**The shear strain between [0001] and [1-100] at which NbCoSi (P-62m) reaches a target mean nearest-neighbour distance**

At which shear strain between [0001] and [1-100] does the mean nearest-neighbour distance of NbCoSi (P-62m) reach 2.411 Å, within 0.001 Å? This is answered by calculations with PBEsol in VASP 6.6.1. Within this protocol, a run can be made at each of 0, +1.12, +2.25 and +3.38 %, and at no setting outside this list.

Starting at 0 %, the result is 2.423 Å. The value obtained at the extreme setting used first is too high. This leaves only the settings on one side to be examined, beginning with +2.25 %, for which the calculation gives 2.416 Å. From the last two results a linear estimate of +3.9 % follows. The nearest available setting to this is +3.38 %, which gives 2.411 Å. That is within the tolerance, and no further run is needed.